Target mean nearest-neighbour distance for TaMoSeS3 (P3m1): search over biaxial strain in the (0001) plane

The search looks for the biaxial strain in the (0001) plane that brings the mean nearest-neighbour distance of TaMoSeS3 (P3m1) to 2.4597 Å within 0.0006 Å, using rev-vdW-DF2 calculations in Quantum ESPRESSO. The available settings are -0.5, 0, +0.5 and +1 %. Runs at other settings are not possible.

At 0 %, the first calculation gives 2.4640 Å. With the value too high, the search moves toward -0.5 % because stretching a crystal usually moves its atoms apart. That run gives 2.4600 Å. The tolerance is met, which completes the search after two runs.